NiAg2O2 (R-3m): finding the share of O replaced by N for a given lattice parameter a

We seek the share of O replaced by N at which NiAg2O2 (R-3m) has a lattice parameter a of 2.853 Å (tolerance 0.001 Å). The lattice parameter a is calculated with PBEsol, using the unnamed plane-wave code. We may carry out runs at 0, 7.14, 12.5 and 25 % and at no intermediate or additional settings.

Starting at 7.14 %, the calculation gives 2.857 Å.

This is too high, and one run does not show which way to go, so a second run is made at 25 %. It gives 2.845 Å.

A straight line through the two latest results meets the target near 13.1 %, so the next run is at 12.5 %: 2.853 Å.

This falls within the tolerance, which ends the search.

The runs described above are collected in the following table, in the order they were performed.

```
share replaced (%)  a (Å)
7.14                2.857
25                  2.845
12.5                2.853
```